Search over 10 crystals of three elements for a volume per atom of 15.58 Å³, within 0.70 Å³. Method: PBE. Program: VASP 6.6.1. One candidate per run.

The table lists the mean atomic mass of all candidates, known beforehand.

```
candidate           mean atomic mass (u)
In5As3P2 (R3m)                        86
Sc3GaN4 (Pmmm)                        33
Al2GaN3 (P-3m1)                       28
La2Ni9Si6 (P6/mmm)                    57
Er4FeGe (P4/mcc)                     133
SiGe6Pb (Amm2)                        84
Al5InN6 (R32)                         28
Mn3Co3C8 (R-3m)                       31
BiPO4 (Cmmm)                          51
LaSO (Cmce)                           62
```

For crystals of three elements, mean atomic mass and volume per atom mostly rise together: a higher mean atomic mass, a larger volume per atom. This guides which candidate comes next.

Al5InN6 is calculated first. It gives 10.88 Å³. Below the target. A higher mean atomic mass is needed, so BiPO4 comes next, with 51 u. Its result is 11.93 Å³. A straight line through the last two results puts the target at a mean atomic mass of about 131 u. Of the candidates left, Er4FeGe comes nearest, with 133 u. It gives 24.08 Å³. By a straight line through the two latest results, the target lies near a mean atomic mass of 76 u. SiGe6Pb is closest among the rest, at 84 u, and gives 25.58 Å³. The result for SiGe6Pb moved away from the target, against the rule of thumb. So the mean atomic mass is not all that counts. The search goes on. Since the result is above the target, we pick a crystal with a lower mean atomic mass, namely La2Ni9Si6 (57 u). It gives 15.22 Å³. La2Ni9Si6 meets the target with 15.22 Å³. The search took five runs.